I look for the share of Bi replaced by Sb at which the density of BaSrBi6 (P4/mmm) comes to 9.094 g/cm³, within 0.100 g/cm³, using MACE-MPA-0 in MACE 0.3.16. Only the settings 0, 16.7, 50, 83.3 and 100 % can be calculated here.

My first run is at 16.7 % and yields 8.694 g/cm³. As the value is too low and one run leaves the direction open, my second run is at 83.3 %, with 6.963 g/cm³. A linear estimate from the last two runs puts the target near 1 %, so I run at 0 %, the closest available setting. It gives 9.121 g/cm³. With this, the search is done. The result is within the tolerance, and it took three runs.